At which pressure does the band gap of SrZrO3 (cubic perovskite) reach 4.03 eV, within 0.01 eV? Calculations with LAK in VASP answer this. The available settings are 0, 2.5, 5 and 7.5 GPa. Runs at other settings are not possible.

A first run at 0 GPa yields 3.98 eV.

The first run was made at an end of the range, and its value falls short of the target. This leaves settings on one side only, and 2.5 GPa, run next, gives 4.03 eV.

The result lies within the tolerance of the target, and the search stops after two runs.